Calculations with PET-MAD-S 1.6, performed in UPET, are used to locate the biaxial strain in the (0001) plane at which GaInBi2 (R3m) has a volume per atom of 35.706 Å³, within 0.080 Å³. Within this study, a crystal can be computed at -1.6, -0.8, 0, +0.8 and +1.6 % only.

A first calculation at 0 % yields 35.258 Å³. It is well established that stretching a crystal usually gives it more volume. As the current result was too low, the setting +1.6 % was the sensible next choice, and it returned 36.079 Å³. A linear estimate from the two most recent results points to roughly +0.87 %. The closest setting that can be used is +0.8 %, and it yields 35.666 Å³. This meets the target within the tolerance, and three runs were needed in all.